### The band gap of crystals that contain aluminium and the search for a wanted value

Among 14 crystals that contain aluminium, we look for one whose band gap comes to 0.48 eV within 0.07 eV, calculating the band gap with LDA in VASP 6.6.1 for one candidate after another. The crystal structures used here had been relaxed beforehand with PBE.

Each candidate's mean atomic mass is known beforehand, as the following table shows.

```
candidate            mean atomic mass (u)
Sr2NbAlO6 (P4/mmm)                  39.11
La3YAl4O12 (Im-3m)                  40.28
Al3Ga3Ni2Pt2 (Pm)                   79.77
Y6AlGaN8 (C2/m)                     46.39
Al3In (I4/mmm)                      48.94
Sc3AlInN5 (R3m)                     34.67
AlInCdO4 (Imma)                     45.46
AlGaIn2As4 (Pm)                     78.25
AlCu2Ag3 (P2/m)                     79.61
Sc2AlInN4 (I-4m2)                   35.97
ScAlGaN3 (Imm2)                     30.61
Al4Co2NiRh (P4/mmm)                 48.42
InAlN2 (R-3m)                       42.45
AlCuAg4 (Pm)                        87.00
```

Earlier results for crystals that contain aluminium show that those with a higher mean atomic mass mostly have a smaller band gap. This guides the choice among the candidates.

A first calculation, for AlGaIn2As4, gives 0.00 eV. This is too low, so a crystal with a lower mean atomic mass comes next: Al4Co2NiRh, whose mean atomic mass is 48.42 u. It gives 0.00 eV. To raise the result, a crystal with a lower mean atomic mass is chosen, namely La3YAl4O12 at 40.28 u, and it yields 3.20 eV. Joining the last two results by a straight line suggests a mean atomic mass of about 47.20 u for the target. Among the crystals not yet calculated, Y6AlGaN8, with 46.39 u, lies nearest, and its result is 0.47 eV. This meets the target 0.48 eV within the tolerance, and the search among the crystals concludes after four runs.